**Exercise: searching films with (0001) faces that contain nickel for a wanted work function**

Which crystal has a work function of 4.2 eV, within 0.1 eV? There are 10 films with (0001) faces that contain nickel to choose from. We calculate the work function for one at a time, with PBEsol in GPAW 26.7.0. The table lists the mean nearest-neighbour distance for each candidate. These values come from earlier calculations.

| candidate | crystal structure | film | mean nearest-neighbour distance (Å) |
|---|---|---|---|
| AlIn2Ni2(0001) | – | 10 Å, Al at the surface | 2.5120 |
| In2Ni2Au(0001) | – | 10 Å, Au at the surface | 2.5350 |
| CoNi(0001) | – | 8 Å, Ni at the surface | 2.4234 |
| Co3Ni2(0001) | – | 10 Å, Ni at the surface | 2.4279 |
| GaIn2Ni2(0001) | – | 10 Å, Ga at the surface | 2.5233 |
| NiSi2(0001) | CdI2 type | 15.9 Å | 2.3651 |
| Ni3Sn(0001) | P6_3/mmc | 4.2 Å | 2.4714 |
| CoNi2(0001) | CdI2 type | 12.0 Å | 2.4331 |
| In3Ni2(0001) | P-3m1 | 10.5 Å | 2.6175 |
| Ni3S2(0001) | R32 | 4.7 Å | 2.1654 |

Among films with (0001) faces that contain nickel, a larger mean nearest-neighbour distance mostly goes with a smaller work function. This is known from earlier results, and it guides our choice.

Start with AlIn2Ni2(0001). Its work function is 4.4 eV. The value exceeds the target. Next is In2Ni2Au(0001), with a larger mean nearest-neighbour distance, namely 2.5350 Å. The calculation gives 4.7 eV. The value for In2Ni2Au(0001) went away from the target. The mean nearest-neighbour distance is clearly not the only factor. The search continues. We are too high. A crystal with a larger mean nearest-neighbour distance should help. In3Ni2(0001) has 2.6175 Å and gives 4.2 eV. This is the crystal sought. We found it after three runs.